Which of 13 crystals of two elements has a maximum zone-centre phonon frequency without LO shift of 211.80 cm⁻¹, within 30.00 cm⁻¹? To answer this, candidates are calculated one after another with r2SCAN in the unnamed code.

Earlier calculations give the following values of volume per atom for the candidates.

```
candidate   structure  volume per atom (Å³)
VH          rock salt                  7.54
Sc2Se3           C2/m                 24.34
MgH2             Pbcn                  9.88
TiO2           rutile                 10.40
VB               Cmcm                  8.97
FeNi2          I4/mmm                 10.95
TaNb        CsCl type                 18.03
InAs         wurtzite                 28.49
TaC           WC type                 11.49
Si3Sn5          P-43m                 29.11
Ge3C5           P-43m                 10.17
NbAl5          P6_322                 16.02
TiZn3      Cu3Au type                 14.58
```

The choice was guided by earlier results for crystals of two elements, among which those with a larger volume per atom mostly have a lower maximum zone-centre phonon frequency without LO shift. The first candidate is NbAl5, and its maximum zone-centre phonon frequency without LO shift comes out as 377.53 cm⁻¹. The value lies above the target. The next candidate, TaNb, has a larger volume per atom of 18.03 Å³ and gives 192.72 cm⁻¹. The result matches the target of 211.80 cm⁻¹ within the tolerance, so this crystal is the one sought.